# Strain along [100] under uniaxial stress needed for a given uniaxial stress in Fe (I4/mmm)

For Fe (I4/mmm), the aim is to locate the strain along [100] under uniaxial stress at which the uniaxial stress equals 7.61 GPa within 0.80 GPa. The runs below were done with PBE in Quantum ESPRESSO 7.5. Calculations for this entry are available only at -1.6, -0.8, +0.8 and +1.6 %.

The opening run is made at +0.8 % and comes out at 3.98 GPa. The value so far is too low, and since more stretching needs more tensile stress, the next setting to try is +1.6 %, which gives 7.61 GPa. The value is close enough to the target of 7.61 GPa, which ends the search after two runs.